To answer at which biaxial strain in the (001) plane the volume per atom of BaTiO3 (cubic perovskite) reaches 12.738 Å³ within 0.020 Å³, runs with rigid-ion Morse in LAMMPS are carried out. Within this work, runs are possible at -1.6, -0.8, 0, +0.8 and +1.6 % and at no other settings.

First, 0 % is tried, giving 12.825 Å³. It is known that stretching a crystal usually gives it more volume. With the present value too high, the next run therefore uses −0.8 %, which yields 12.739 Å³. The run at −0.8 %, with 12.739 Å³, meets the target of 12.738 Å³. In all, two runs were needed.